Goal: find, among 11 crystals of space group P4mm, one with a band gap of 1.5 eV (±0.1 eV). Each candidate is calculated in turn with PBEsol in PySCF 2.15.1. For all candidates the mean atomic mass is known already:

| candidate | mean atomic mass (u) |
|---|---|
| BaSrTi2O6 | 41.67 |
| ZrTiPb2O6 | 64.95 |
| Ge2Sn2Te2SeS | 93.61 |
| TiPbSO2 | 63.83 |
| LaYSb2Te2 | 121.09 |
| TiPbSeO2 | 73.21 |
| PbTiO3 | 60.61 |
| Hf5Nb3C8 | 79.20 |
| TiPbTeO2 | 82.93 |
| YbWSnO6 | 63.51 |
| EuIn2Ge2 | 105.37 |

Among crystals of space group P4mm, those with a higher mean atomic mass have mostly had a smaller band gap in earlier results. That guides which candidate to try.

TiPbTeO2 goes first and gives a band gap of 0.2 eV.

Fell short. Next, BaSrTi2O6, whose mean atomic mass is lower at 41.67 u, gives 1.8 eV.

Above the target. A higher mean atomic mass is tried with PbTiO3 (60.61 u), which gives 1.5 eV.

This crystal fits, so the search stops.